Computational screening of sodium vacancies by defect formation energy

Which of 11 sodium vacancies has a defect formation energy of 3.393 eV, within 0.200 eV? We calculate defect formation energy for one candidate at a time, at the PBEsol level with the unnamed plane-wave code. As a starting point, the table below gives the outward shift of the neighbours of each candidate from earlier calculations.

<table>
<tr><th>candidate</th><th>crystal structure</th><th>defect</th><th>mean outward shift of neighbours (Å)</th></tr>
<tr><td>Na2SO4</td><td>Fddd</td><td>Na vacancy, cell of 41 atoms</td><td>0.178</td></tr>
<tr><td>NaTiO2</td><td>R3m</td><td>Na vacancy, cell of 27 atoms</td><td>0.061</td></tr>
<tr><td>NaCdSb</td><td>Pnma</td><td>Na vacancy, cell of 23 atoms</td><td>−0.031</td></tr>
<tr><td>Na3Bi</td><td>Fm-3m</td><td>Na vacancy (next to 4 Bi and 4 Na), cell of 31 atoms</td><td>−0.484</td></tr>
<tr><td>Na3Ag2Cl5</td><td>Immm</td><td>Na vacancy (site 1 of 2), cell of 29 atoms</td><td>0.110</td></tr>
<tr><td>NaCoO2</td><td>R-3m</td><td>Na vacancy, cell of 27 atoms</td><td>0.032</td></tr>
<tr><td>Na3SbSe4</td><td>I-43m</td><td>Na vacancy, cell of 31 atoms</td><td>0.083</td></tr>
<tr><td>Na6BrCl5</td><td>C2/m</td><td>Na vacancy (next to 1 Br and 5 Cl), cell of 35 atoms</td><td>0.081</td></tr>
<tr><td>Na3LiAl4O8</td><td>C2</td><td>Na vacancy (site 2 of 2), cell of 31 atoms</td><td>0.079</td></tr>
<tr><td>Na6MnCl8</td><td>Fm-3m</td><td>Na vacancy, cell of 29 atoms</td><td>0.081</td></tr>
<tr><td>Na2IrO3</td><td>C2/m</td><td>Na vacancy (site 3 of 3), cell of 35 atoms</td><td>0.046</td></tr>
</table>

Within sodium vacancies, previous results link a larger outward shift of the neighbours mostly to a higher defect formation energy. The next candidate is chosen with this in mind.

The calculation for the Na vacancy in NaCdSb comes first and returns 1.357 eV.

A larger outward shift of the neighbours is needed, and the Na vacancy in Na2SO4 (0.178 Å) is calculated next, returning 4.623 eV.

Following a straight line through the last two results points to an outward shift of the neighbours of roughly 0.099 Å. The nearest candidate, the Na vacancy in Na3Ag2Cl5 with 0.110 Å, gives 3.303 eV.

With this, the crystal sought is found after three runs.